### A target ionisation energy among films that contain carbon

Calculations with PBEsol in Quantum ESPRESSO are made, candidate by candidate, to find which of 12 films that contain carbon reaches an ionisation energy of 6.26 eV within 0.10 eV.

Listed below is the mean nearest-neighbour distance of every candidate, as known from earlier calculations.

```
candidate	crystal structure	film	mean nearest-neighbour distance (Å)
GePb2C(11-20)	R3m	4.0 Å	2.330
CsRb3CuIrC4(11-20)	P3m1	5.5 Å	2.086
Ag2CO3(001)	P2_1/m	14.8 Å	1.571
Sr2CN2Cl2(100)	C2/m	9.5 Å	2.030
Rb2PdC2(11-20)	P-3m1	8.0 Å	2.077
K3Ca3C3S2O7F3(11-20)	–	8 Å, S at the surface	1.804
BaCO3(100)	C2/m	13.5 Å	1.561
KCaCO3F(11-20)	–	8 Å, O at the surface	1.764
TiSiGeC(11-20)	P3m1	3.6 Å	1.994
Si6SnC(11-20)	R3m	3.7 Å	2.122
Al2CO(11-20)	P-6m2	6.9 Å	1.925
Na2PdC2(11-20)	P-3m1	4.5 Å	1.872
```

A trend is known from earlier results for films that contain carbon: a larger mean nearest-neighbour distance mostly goes with a lower ionisation energy. It is applied here to guide the choice. The ionisation energy of KCaCO3F(11-20), taken first, comes out as 5.76 eV. With the result too low, Ag2CO3(001) is calculated next, as its mean nearest-neighbour distance of 1.571 Å is smaller. The value obtained is 6.20 eV. This crystal is therefore the one sought, and the search ends after two runs.